At which biaxial strain in the (010) plane does the mean nearest-neighbour distance of Ti4CN3 (C2/m) come to 2.0838 Å, within 0.0020 Å? Calculations with MACE-MPA-0 in MACE 0.3.16 answer this. You may choose from -2, -1, 0, +1 and +2 %, and no other settings are possible.

At 0 %, the first run gives 2.1146 Å. So far the result is too high, and it is known that stretching a crystal usually moves its atoms apart. The search therefore continues with -1 % and obtains 2.1039 Å. A straight line through the last two runs reaches the target at about -2.9 %. The nearest available setting is -2 %, which gives 2.0845 Å. Since this is within the tolerance, no further runs are needed. In total the search took three runs.